### Data for AlBO3 (R-3c): band gap against biaxial strain in the (0001) plane

The biaxial strain in the (0001) plane at which the band gap of AlBO3 (R-3c) comes to 5.767 eV, within 0.010 eV, is sought. Calculations were performed with vdW-DF-C09 in SIESTA. No settings other than -3, -1.5, 0, +1.5 and +3 % were considered in the calculations.

The search is started at +3 %, where 5.562 eV is obtained. The extreme setting used first gave too low a value. Consequently, only the settings on one side were left to be tried, and the run with 0 % followed, yielding 5.766 eV. The target 5.767 eV is thereby reached within the tolerance, and no further runs were made.